## Crystals of space group Cm: search for a crystal with the required shear modulus

The objective was a shear modulus of 33.1 GPa, within 1.0 GPa, from one of 11 crystals of space group Cm. Candidates were calculated one after another in VASP 6.6.1 with PBEsol.

The table below records the volume per atom of each candidate, as obtained in earlier calculations.

| candidate | volume per atom (Å³) |
|---|---|
| MgZn2CdO4 | 12.876 |
| Al2GaIn3As3P3 | 24.061 |
| Al2GaCd3As3Se3 | 25.192 |
| Be6Te5S | 20.619 |
| CdHgS2 | 25.164 |
| CsRbTeSe4 | 32.939 |
| ZnCd3Se4 | 26.700 |
| In2SiGeO7 | 12.477 |
| Mg2TeSe | 29.569 |
| Cd2TeSe | 31.148 |
| Cd4Te3Se | 32.674 |

The candidates were ordered using a trend found in earlier results for crystals of space group Cm: those with a larger volume per atom mostly had a lower shear modulus.

Run one was done for Mg2TeSe and gave 12.4 GPa. The value was below the target. Al2GaIn3As3P3 followed, with a smaller volume per atom of 24.061 Å³, and yielded 35.6 GPa. Drawing a straight line through the last two points gave a volume per atom of about 24.655 Å³. CdHgS2, with 25.164 Å³, was nearest among those left and yielded 16.5 GPa. The search ended without a match. Based on the results so far and the rule that guided the search, the wanted crystal was expected to have a volume per atom between 24.061 Å³ and 25.164 Å³, but none of the untried candidates fell in that range. The closest result was that of Al2GaIn3As3P3, at 35.6 GPa.